## The share of Br replaced by I that gives CsKAgBiBr6 (F-43m) a chosen formation energy

The aim is to find the share of Br replaced by I at which the formation energy of CsKAgBiBr6 (F-43m) reaches -1.188 eV/atom, within 0.010 eV/atom. Calculations with PET-OMAD-S in UPET answer this. Only the settings 0, 33.3, 66.7, 83.3 and 100 % were available for the runs.

The starting point is 83.3 %. It gives -0.987 eV/atom.

The value exceeds the target. A second run at 66.7 % is needed to find the direction. It yields -1.026 eV/atom.

The result moved toward the target but fell short. We continue to 33.3 %. This gives -1.107 eV/atom.

Moving further in the same direction, we run at 0 %. It returns -1.194 eV/atom.

This is close enough to the target value of -1.188 eV/atom. The search therefore ends.

The following table repeats each run from the text above in sequence.

| share replaced (%) | formation energy (eV/atom) |
|---|---|
| 83.3 | -0.987 |
| 66.7 | -1.026 |
| 33.3 | -1.107 |
| 0 | -1.194 |